The task is to find, among 12 crystals of space group P6_3/mmc, a crystal whose refractive index is 1.71, with a tolerance of 0.04. Each candidate is calculated in turn using PBE in VASP 6.6.1. Earlier calculations give the band gap for every candidate, as set out in the following table.

```
candidate	band gap (eV)
Mg2In2O5	1.411
LiO	2.039
ScAgO2	2.180
CsMgCl3	5.111
CsMgBr3	4.036
CsCdBr3	2.898
LiGaO2	2.650
CsCaBr3	4.198
Li3As	0.637
YGaO3	2.487
YAuO2	2.775
Hf2SN2	0.904
```

Since earlier results for crystals of space group P6_3/mmc show the refractive index mostly to be lower when the band gap is larger, the candidates are chosen with this in mind. The search begins with Mg2In2O5, for which the calculation gives 2.02. As the result lies above the target, the next choice is YGaO3, with a larger band gap of 2.487 eV. It gives 2.06. With YGaO3 the value moved in the wrong direction, which shows that band gap does not decide everything. The search continues. Since the value exceeds the target, the next candidate should have a larger band gap. This is CsMgBr3, at 4.036 eV, which yields 1.72. The result fits the target, so this is the crystal in question. In all, three runs were made.